# Selecting among crystals of space group C2 by their band gap

Which of 13 crystals of space group C2 has a band gap of 0.5 eV, within 0.1 eV? The band gap was calculated for one candidate at a time with LDA in VASP. Structural relaxation was carried out beforehand with PBE, and the resulting structures were used without further change.

The mean atomic mass is available for all candidates and is tabulated here.

| candidate | mean atomic mass (u) |
|---|---|
| Si3Se2O4 | 34.0 |
| ScTaGe2Pb2 | 130.9 |
| Hf2CN | 95.7 |
| TaNbN2 | 75.5 |
| MgZn3Cd2O6 | 45.1 |
| Si2SnO6 | 30.1 |
| Ge3Se2O4 | 48.9 |
| Si2GeSnO8 | 31.3 |
| ScInSi2O7 | 29.8 |
| Na4ZrCO6 | 24.3 |
| Ti3Se2O4 | 40.6 |
| ScAlSi2O7 | 21.8 |
| ScAlGa2In4N8 | 48.9 |

For crystals of space group C2, earlier results indicate that the band gap is mostly smaller where the mean atomic mass is higher. The choice of candidates follows this tendency.

1. Starting with Hf2CN, the result is 0.0 eV.
2. The next candidate is TaNbN2, selected for its lower mean atomic mass of 75.5 u, since the previous value was too low. Its result is 0.5 eV.

This crystal meets the target within the tolerance and is the one sought.